Which of 9 crystals with the rock-salt structure has a density of states near the Fermi level of 0.558 states/eV per atom, within 0.010 states/eV per atom? To answer this, we calculate the density of states near the Fermi level with r2SCAN+D3(BJ) in GPAW 26.7.0, one candidate at a time. Earlier calculations already give the mean nearest-neighbour distance of each candidate, as listed in the table below.

```
candidate  mean nearest-neighbour distance (Å)
GaSe                                      2.71
LaS                                       2.93
BeTe                                      2.66
AuBr                                      2.86
HgF                                       2.59
HgBr                                      3.06
HgI                                       3.22
HBr                                       2.42
HgCl                                      2.95
```

For crystals with the rock-salt structure, a larger mean nearest-neighbour distance has mostly gone together with a higher density of states near the Fermi level in earlier results. We use this to decide which candidate to try.

The search starts with HgF, which gives 0.420 states/eV per atom. Below the target: a larger mean nearest-neighbour distance is needed, and AuBr, at 2.86 Å, gives 0.276 states/eV per atom. The rule of thumb does not hold for AuBr, whose result lies further from the target. Clearly more than the mean nearest-neighbour distance counts here, and we continue. As the value falls short of the target, a crystal with a larger mean nearest-neighbour distance is chosen next. This is HgI, at 3.22 Å, and the result is 0.578 states/eV per atom. This is above the target. A smaller mean nearest-neighbour distance should help. HgBr has a mean nearest-neighbour distance of 3.06 Å, and its result is 0.551 states/eV per atom. This matches the target within the tolerance, so this crystal is the one we were looking for.